### A target effective electron mass among crystals that contain gold

Which of 8 crystals that contain gold has an effective electron mass of 0.8 mₑ, within 0.1 mₑ? The effective electron mass is calculated with PW91 in VASP, one candidate at a time. The structures come from an earlier relaxation with PBEsol. Known values of the band gap, from earlier calculations, are listed for each candidate below.

```
candidate          band gap (eV)
CuAuRe2O8 (I-4)            0.799
Zr2AuRhSn2 (R3m)           0.931
Ga2CuAuO4 (P-6m2)          0.300
AgAuRe2O8 (I-4)            1.190
Zr2CoAuSn2 (R3m)           0.849
GaAuS2 (R-3m)              0.647
In2Au2S3O3 (C2)            0.432
Au8SO3 (P-42m)             0.456
```

Among crystals that contain gold, a larger band gap mostly goes with a larger effective electron mass, according to earlier results. The search uses this as a guide.

The first calculation, for Au8SO3, gives 0.6 mₑ. That is too low, so the next candidate has a larger band gap: GaAuS2, with 0.647 eV. It gives 0.3 mₑ. This is against the rule of thumb: GaAuS2 lies further from the target. Other factors besides the band gap matter. The search continues. Since the value is too low, AgAuRe2O8 is chosen next for its larger band gap, 1.190 eV. It gives 0.8 mₑ. The result meets the target value 0.8 mₑ. This crystal is the one sought, found after three runs.